Search among crystals of two elements for a target effective hole mass

Candidates: 10 crystals of two elements. Wanted: an effective hole mass of 0.453 mₑ, allowing 0.030 mₑ. Each is calculated in turn with r2SCAN in GPAW 26.7.0.

Table of band gaps for the candidates, taken from earlier calculations:

| candidate | band gap (eV) |
|---|---|
| SiC5 (P3m1) | 1.7 |
| BaO (rock salt) | 2.4 |
| CdS (wurtzite) | 1.6 |
| FeS2 (Pnnm) | 1.3 |
| As2O3 (Fdd2) | 4.0 |
| RbCl (rock salt) | 5.6 |
| IrP2 (P2_1/c) | 0.7 |
| GaN (wurtzite) | 2.3 |
| CsI (CsCl type) | 4.5 |
| KI (CsCl type) | 4.1 |

Within crystals of two elements, earlier results suggest that a larger band gap mostly means a larger effective hole mass. Candidates picked with that in mind.

For BaO, taken first, the calculated effective hole mass is 1.038 mₑ. Result above target. Next candidate IrP2, whose band gap of 0.7 eV is smaller. It gives 0.447 mₑ. Match found: this is the crystal that was looked for. Search closed.